**CoNiSi4 (P4/nmm): shear strain between [001] and [100] needed for a given mean nearest-neighbour distance**

Target: mean nearest-neighbour distance of 2.3083 Å for CoNiSi4 (P4/nmm), within 0.0010 Å. Setting to vary: shear strain between [001] and [100]. Calculations with PBE in SIESTA. The available settings are 0, +1.8, +3.6 and +5.4 %. Nothing in between can be run.

At 0 % the value is 2.3217 Å.
The first run used the setting at one end of the range. Its value was too high. Only settings on one side are left, so +1.8 % is next. It gives 2.3142 Å.
From a straight line through the last two results: about +3.2 %. Nearest setting, +3.6 %, gives 2.3077 Å.
Close enough to 2.3083 Å. Search done after three runs.